## Selecting from films with (100) faces that contain oxygen for a required ionisation energy

The question here is which of 11 films with (100) faces that contain oxygen has an ionisation energy of 7.52 eV, within 0.10 eV. We calculate the ionisation energy for one candidate at a time, using PBEsol in CP2K 2026.2. The crystal structures had been relaxed with PBE before these calculations. From earlier calculations, the band gap of each candidate is already known. The values are listed below.

```
candidate        crystal structure    film  band gap (eV)
YNbO4(100)                    P2_1  10.4 Å          2.873
PbSbClO2(100)                 Cmcm   8.5 Å          1.331
MgSiO3(100)                   C2/m  18.8 Å          4.249
LaCuSeO(100)                P4/nmm   8.1 Å          1.419
InBiO3(100)                   Pnma  12.2 Å          1.765
ScAlO3(100)                   C2/m  10.6 Å          2.832
HfTiO4(100)                   C2/m  10.3 Å          2.309
NaTaO3(100)                   Cmcm   7.2 Å          4.008
ZrO2(100)                   Pca2_1   5.3 Å          3.673
BaSrZrHfO6(100)                I-4   5.9 Å          3.589
Mg5ZnO6(100)                  C2/m  12.8 Å          3.009
```

Among films with (100) faces that contain oxygen, a larger band gap mostly goes with a higher ionisation energy, according to earlier results. This guided which candidate to try next.

1. Our first candidate, Mg5ZnO6(100), gives an ionisation energy of 5.22 eV.
2. The last result falls short, so we go to MgSiO3(100), where the band gap is larger (4.249 eV). The calculation gives 7.73 eV.
3. A straight-line estimate through the latest two results gives a band gap of about 4.145 eV. Of the candidates not yet calculated, NaTaO3(100) lies nearest, at 4.008 eV, and yields 7.48 eV.

This is within the tolerance of the target value, so this crystal is the one we wanted and no further candidates need to be checked.